Matching a desired volume per atom within a set of crystals that contain oxygen

Our question is which of 10 crystals that contain oxygen has a volume per atom equal to 10.8 Å³, within a tolerance of 0.2 Å³. We answer it by calculating one candidate at a time, with PBEsol in the unnamed code.

To guide the search we use the mean atomic mass, which is known for each candidate and shown in the following table.

| candidate | mean atomic mass (u) |
|---|---|
| Ca2Ti3O8 (C2/m) | 27 |
| KEuHfNbO6 (P4/nmm) | 56 |
| BaZrHfPbO6 (Pmmm) | 71 |
| Y2O3 (R3m) | 45 |
| BaTa3O6 (R3m) | 78 |
| ScAgO2 (R-3m) | 46 |
| TaAl2SbO8 (Cm) | 40 |
| Al3GaO6 (R3) | 25 |
| NaNiO2 (R-3m) | 28 |
| VW3O8 (Cm) | 61 |

Earlier results for crystals that contain oxygen show that those with a higher mean atomic mass mostly have a larger volume per atom. We use this trend to guide our choice.

The first candidate is Al3GaO6, with a calculated volume per atom of 8.8 Å³. The result lies below the target. We therefore turn to Y2O3, which has a higher mean atomic mass of 45 u, and obtain 14.9 Å³. Assuming a straight line through the two most recent points, the target should correspond to a mean atomic mass of about 32 u. We therefore calculate NaNiO2, whose mean atomic mass of 28 u is closest, and obtain 9.7 Å³. This is too low, so we next choose a crystal with a higher mean atomic mass: TaAl2SbO8, whose mean atomic mass is 40 u. It gives 11.8 Å³. After four runs, the search can be brought to a close. The results so far, read together with the guiding rule, place the mean atomic mass of the wanted crystal between 28 u and 40 u. None of the candidates not yet tried lies in this interval. The nearest value obtained was that of TaAl2SbO8, at 11.8 Å³.